# Finding the thickness of a film with (110) faces that gives ZnO (zinc blende) a chosen band gap

Our goal is a band gap of 1.769 eV for ZnO (zinc blende), within 0.020 eV, and the setting we can change is the thickness of a film with (110) faces. We find it by running PBEsol calculations in SIESTA. Only the following settings are open to us for calculations: 4.8, 6.5, 8.1 and 9.7 Å. Any answer must come from one of these.

As a starting point we choose 9.7 Å, and the calculation gives 1.372 eV. With 8.1 Å, the next run gives 1.470 eV. We chose this setting because the first run, made at one end of the range, gave a value that was too low, which leaves only the settings on one side.

The value moved toward the target without reaching it. The next run goes further, to 4.8 Å, and gives 1.775 eV. This is close enough to the target of 1.769 eV, so the search ends after three runs.